## NaLaTi2O6 (P4/mmm): adjusting the pressure to reach a set mean nearest-neighbour distance

For NaLaTi2O6 (P4/mmm), we look for the pressure at which the mean nearest-neighbour distance comes to 2.1009 Å, allowing a deviation of 0.0020 Å. Each run uses SevenNet-0 in SevenNet. Calculations are available only at the following settings: 0, 2.5, 5, 7.5 and 10 GPa.

We begin at 7.5 GPa and obtain 2.0721 Å. So far the result is too low. We know that pressure usually brings the atoms closer together. Following that, the next run uses 2.5 GPa and yields 2.0904 Å. Next, a straight line through the two latest points suggests about -0.4 GPa. The nearest available choice, 0 GPa, yields 2.1004 Å. We have reached the target of 2.1009 Å within the tolerance, so we stop.